We search 13 point defects in crystals that contain selenium for a defect formation energy of 5.03 eV. The tolerance is 0.20 eV. Candidates are calculated one after the other with PBE+D3(BJ) in GPAW 26.7.0.

For each candidate, the maximum shift of a host atom is known from earlier calculations. The values are as follows.

\begin{tabular}{lrrr}
\hline
candidate & crystal structure & defect & max. shift of a host atom (Å) \\
\hline
HfTiSe2S2 & P2/m & Ti-on-Hf antisite, cell of 24 atoms & 0.1 \\
HfSe2 & CdI2 type & Se vacancy, +1.5\% biaxial strain in the (0001) plane, cell of 26 atoms & 0.3 \\
MoSe2 & P6\_3/mmc & Mo interstitial, cell of 25 atoms & 1.0 \\
ZrHfSe4 & P-3m1 & Hf-on-Zr antisite, cell of 24 atoms & 0.0 \\
TiSnSe4 & P3m1 & Se-on-Sn antisite, cell of 24 atoms & 0.0 \\
Hf2TeSeS2 & P3m1 & Se-on-Te antisite (site 1 of 2), cell of 36 atoms & 0.1 \\
In2SeS & P-3m1 & S vacancy, cell of 31 atoms & 0.3 \\
Sn2SeS3 & P3m1 & Sn vacancy (next to 6 S), −1\% biaxial strain in the (0001) plane, cell of 23 atoms & 1.0 \\
Mo2TeSe2S & P3m1 & Se-on-Te antisite, cell of 24 atoms & 0.0 \\
Al4Se3S & P3m1 & Se vacancy (site 3 of 3), cell of 31 atoms & 0.3 \\
Nb2Se3S & P3m1 & Nb vacancy (next to 3 S and 3 Se), cell of 23 atoms & 0.2 \\
Mo2TeSeS2 & P3m1 & Se-on-Te antisite, cell of 24 atoms & 0.0 \\
Sn4Se7S & Pm & Sn vacancy (site 1 of 4), cell of 23 atoms & 2.2 \\
\hline
\end{tabular}

Among point defects in crystals that contain selenium, those with a larger maximum shift of a host atom mostly have a higher defect formation energy, according to earlier results. The search uses this trend.

The search begins with the Hf-on-Zr antisite in ZrHfSe4, which gives 0.05 eV.

Since the value is too low, we try the Mo interstitial in MoSe2. Its maximum shift of a host atom of 1.0 Å is larger. The result is 4.92 eV.

This is the crystal sought. In total, two runs were made.